## Searching crystals that contain silicon for a target mean nearest-neighbour distance

The aim is a mean nearest-neighbour distance of 1.6509 Å (within 0.0300 Å) among 10 crystals that contain silicon. PBE calculations in CP2K 2026.2 treat one candidate at a time.

The table below lists the known mean atomic mass of every candidate.

| candidate | mean atomic mass (u) |
|---|---|
| TiTaSi4 (P2/c) | 57 |
| CaAuPdSi2 (I-4m2) | 80 |
| Ni2Si (I4/mmm) | 48 |
| CdSiO3 (Cm) | 38 |
| WSiC2 (R3m) | 59 |
| W2Mo2Si5Ge3 (Amm2) | 76 |
| WSi3O8 (C2) | 33 |
| TiVSi4 (F222) | 35 |
| CoNi2Si6 (P-3m1) | 38 |
| Ni2PtIrSi4 (Pm) | 77 |

Earlier results for crystals that contain silicon indicate that those with a higher mean atomic mass mostly have a larger mean nearest-neighbour distance, which is used to guide the search.

Starting with TiVSi4 yields 2.5026 Å. Next is WSi3O8, whose mean atomic mass of 33 u is lower. Its result is 1.6484 Å. With this, the crystal sought is found after two runs.